We want to find the pressure at which MgS (rock salt) has a band gap of 2.94 eV, give or take 0.01 eV. To find it, we run PBEsol in VASP. The set of possible runs is limited to 0, 5, 10 and 15 GPa.

At 5 GPa, the first calculation comes out at 2.85 eV. That's too low, but one run doesn't tell us which way to go, so we try 15 GPa next. It gives 3.01 eV. A straight line through the last two results hits the target at roughly 10.6 GPa. The nearest setting to that is 10 GPa, which gives 2.94 eV. So the result falls within the tolerance, and the search is finished after three runs.